## Target surface energy: a search through films that contain molybdenum

Task: find which of 14 films that contain molybdenum had a surface energy of 1.32 J/m², within 0.08 J/m². The surface energy was calculated with MACE-MPA-0 in MACE, one candidate at a time. Earlier calculations had given the mean nearest-neighbour distance for every candidate. These values are listed below.

```
candidate         crystal structure    film  mean nearest-neighbour distance (Å)
Sr2RuMoO6(100)                 I4/m   8.4 Å                                2.066
TiMoN2(11-20)                 P-6m2   4.3 Å                                2.004
ZnMoN2(11-20)              P6_3/mmc   7.2 Å                                1.953
TiMo3CN(010)                   Imm2   6.4 Å                                2.042
MgMoN2(11-20)              P6_3/mmc   5.8 Å                                2.027
TiMo5(100)                     P2/m  11.0 Å                                2.624
AlFeMo(100)                    I4mm   5.7 Å                                2.481
WMo3C4(100)                    Imm2   5.8 Å                                2.098
Zr3Ru2MoSi3(010)               Amm2   5.9 Å                                2.558
AlMoB(001)                     Cmcm   7.7 Å                                2.139
MoAs(11-20)                P6_3/mmc   5.0 Å                                2.485
W2Mo3(110)                     C2/m  12.6 Å                                2.675
WMoN2(11-20)                   P3m1   4.4 Å                                1.984
HfMoCN(11-20)                  P3m1   4.4 Å                                2.041
```

Earlier results for films that contain molybdenum showed that those with a larger mean nearest-neighbour distance mostly had a higher surface energy. This guided the choice of candidates.

First candidate: WMo3C4(100). Its surface energy came out as 3.28 J/m².

Since the value was too high, the next candidate needed a smaller mean nearest-neighbour distance. ZnMoN2(11-20), at 1.953 Å, was run and gave 1.29 J/m².

That matched the target of 1.32 J/m² within the tolerance, and the search among crystals stopped here.